At what pressure does the lattice parameter a of Ge5Sn3 (P3m1) reach 4.245 Å, to within 0.002 Å? We answer this with calculations using r2SCAN in VASP 6.6.1. The setting cannot be varied freely here, because results can be obtained at 0, 0.5, 1 and 2 GPa and at no other values.

The first run, at 2 GPa, gives 4.197 Å. So far the value is too low. Since pressure usually shortens the lattice parameters, the next setting should lie on the side that corrects this, and we therefore try 1 GPa, which gives 4.221 Å. Drawing a straight line through the last two results, we expect the target near 0.00 GPa. We therefore run at 0 GPa, the closest setting available, and obtain 4.246 Å. The result is within the tolerance of the target, so we stop here, having made three runs.